This search goes through 14 crystals of two elements to find one with a minimum direct gap of 1.855 eV, within 0.300 eV. The minimum direct gap is calculated with G0W0@PBE in VASP, one candidate at a time. Before these calculations, the crystal structures had been relaxed with PBE.

The mean atomic mass of each candidate is already known, as listed in the table below.

```
candidate	mean atomic mass (u)
Cu2O (Pn-3m)	47.7
BaS (rock salt)	84.7
MgF2 (Pa-3)	20.8
K3P (P6_3/mmc)	37.1
LiO (P6_3/mmc)	11.5
ZrO2 (Pca2_1)	41.1
MgO (P6_3/mmc)	20.2
ZnTe (wurtzite)	96.5
RuGe (zinc blende)	86.8
GaP (R-3m)	50.3
Al2O3 (R-3)	20.4
BAs (wurtzite)	42.9
TiO2 (I4_1/amd)	26.6
WO3 (Cmcm)	58.0
```

Among crystals of two elements, those with a higher mean atomic mass have mostly shown a smaller minimum direct gap in earlier results. That rule guides the choice here. We begin with LiO. Its calculated minimum direct gap is 5.062 eV. The value lies above the target. A crystal with a higher mean atomic mass is therefore next: ZrO2, whose mean atomic mass is 41.1 u. It gives 5.443 eV. This time the rule of thumb did not hold: ZrO2 took us further from the target. Clearly the mean atomic mass is not the only factor, so we go on. Because the result is too high, we choose BaS, whose mean atomic mass of 84.7 u is higher. Its result is 3.662 eV. Because the result is too high, we choose ZnTe, whose mean atomic mass of 96.5 u is higher. Its result is 1.942 eV. Here we have found the crystal we wanted, after four runs.